# Searching among crystals that contain arsenic for a crystal with a given band gap

Here I look among 11 crystals that contain arsenic for one with a band gap of 2.12 eV within 0.07 eV, calculating each candidate in turn with LAK in VASP 6.6.1. Before these calculations, I relaxed the crystal structures with r2SCAN. Below is the mean atomic mass of every candidate, known before the search.

```json
[
  {"candidate": "Al5SbAs3P", "structure": "Cm", "mean atomic mass (u)": 51.24},
  {"candidate": "Al5InAs6", "structure": "P3m1", "mean atomic mass (u)": 58.27},
  {"candidate": "BaPd2As2", "structure": "P4/mmm", "mean atomic mass (u)": 100.00},
  {"candidate": "Al5InSb4As2", "structure": "P3m1", "mean atomic mass (u)": 73.88},
  {"candidate": "LaAsTe", "structure": "Pnma", "mean atomic mass (u)": 113.81},
  {"candidate": "Ba2TaAsO6", "structure": "P4/mmm", "mean atomic mass (u)": 62.65},
  {"candidate": "PdPtAsI", "structure": "P3m1", "mean atomic mass (u)": 125.83},
  {"candidate": "AlGa3Bi2As2", "structure": "Cmm2", "mean atomic mass (u)": 100.49},
  {"candidate": "Al4As2PN", "structure": "I-4", "mean atomic mass (u)": 37.84},
  {"candidate": "Ta3As5", "structure": "Pmmm", "mean atomic mass (u)": 114.68},
  {"candidate": "Al5As4P", "structure": "Imm2", "mean atomic mass (u)": 46.56}
]
```

Among crystals that contain arsenic, a higher mean atomic mass has mostly gone with a smaller band gap in earlier results, and this guides my choice.

I begin with Al5InAs6 and get a band gap of 1.73 eV. To bring the value up I need a lower mean atomic mass, so I calculate Al5As4P (46.56 u) and find 2.13 eV. The result is within the tolerance, so this is the crystal I wanted.